The question here is at which pressure the band gap of Al2B2PN3 (Pmm2) reaches 1.493 eV, within 0.006 eV. We answer it with PBEsol calculations in GPAW. Before any of this, the structures had already been relaxed with rev-vdW-DF2. The settings we can run are 0, 0.5, 1 and 2 GPa, and those are the only ones available to us.

A first run at 1 GPa gives 1.420 eV. The value is below the target, and one point doesn't show us the direction. A second run at 0.5 GPa gives 1.477 eV.

The last step helped but didn't go far enough. At 0 GPa, further along, we get 1.508 eV. So the search ends without a setting that works. The results for 0 GPa and 0.5 GPa sit on either side of 1.493 eV, and each is outside the tolerance. Of the two, 0 GPa comes closest, with 1.508 eV. Drawing a straight line between them, we would reach the target at roughly 0.24 GPa.

Every run mentioned so far appears in the table below, earliest first.

```
pressure (GPa),band gap (eV)
1,1.420
0.5,1.477
0,1.508
```